**Searching crystals with the cubic perovskite structure for a target elastic constant C11**

Among 14 crystals with the cubic perovskite structure, we look for one whose elastic constant C11 equals 62.9 GPa to within 4.0 GPa. The elastic constant C11 is calculated with PET-MAD-S 1.6 in UPET 0.3.1, one candidate after another. From earlier calculations we already know the formation energy of each candidate, as listed in the following table.

```
candidate  formation energy (eV/atom)
RbMgF3                          −3.57
CsScBr3                         −1.96
CsHgF3                          −2.23
CsZnF3                          −2.77
CsCdCl3                         −1.80
MgAgF3                          −2.78
ZnTlF3                          −2.38
CsSnF3                          −2.62
BaCuF3                          −2.84
KGeI3                           −0.96
LiSrH3                          −0.59
CsPbF3                          −2.72
CsMgF3                          −3.48
KMgF3                           −3.60
```

For crystals with the cubic perovskite structure, earlier results suggest that the formation energy and the elastic constant C11 tend to move in opposite directions: a higher formation energy mostly comes with a lower elastic constant C11. This helps us choose among the candidates.

We start with KGeI3, whose elastic constant C11 comes out as 45.1 GPa.

To raise the result, a candidate with a lower formation energy is selected: CsCdCl3 (−1.80 eV/atom), giving 61.4 GPa.

This crystal thus meets the target of 62.9 GPa within the tolerance, and the search is complete after two runs.